**Matching a target formation energy within a set of crystals that contain zirconium**

The question here is which of 15 crystals that contain zirconium has a formation energy of -0.369 eV/atom to within 0.050 eV/atom. We calculate the formation energy candidate by candidate with rVV10, using VASP.

The mean nearest-neighbour distance of each candidate is known from earlier calculations and is listed below.

| candidate | mean nearest-neighbour distance (Å) |
|---|---|
| ZrHfN2F2 (P-4m2) | 2.249 |
| ZrHfN2 (R3m) | 2.135 |
| ZrTeSe (P-3m1) | 2.816 |
| ZrMoTe4 (P-6m2) | 2.863 |
| Zr2TaNbN4 (Pmm2) | 2.251 |
| ZrMo3Te8 (Pm) | 2.808 |
| ZrSeS (Cm) | 2.627 |
| Zr2CS2 (I4/mmm) | 2.423 |
| Zr3SeS5 (R3) | 2.603 |
| ZrSnTe2S2 (P-6m2) | 2.837 |
| ZrVTe2S2 (P-6m2) | 2.709 |
| ZrTe2 (Pa-3) | 2.965 |
| Zr3Se2S4 (P-3m1) | 2.620 |
| ZrCu (P4/nmm) | 2.750 |
| ZrWTe2S2 (P3m1) | 2.639 |

Among crystals that contain zirconium, a larger mean nearest-neighbour distance has mostly gone together with a higher formation energy in earlier results. This trend guides which candidate we try next.

1. The search starts with Zr2CS2, which gives -0.926 eV/atom.
2. To bring the result up, we pick a crystal with a larger mean nearest-neighbour distance, namely ZrWTe2S2 (2.639 Å), and obtain -0.678 eV/atom.
3. Drawing a straight line through the last two points, we expect the target at a mean nearest-neighbour distance of roughly 2.908 Å. ZrMoTe4, at 2.863 Å, is the nearest of those remaining and gives -0.401 eV/atom.

That result lies within the tolerance, which makes this crystal the one sought. The search took three runs in total.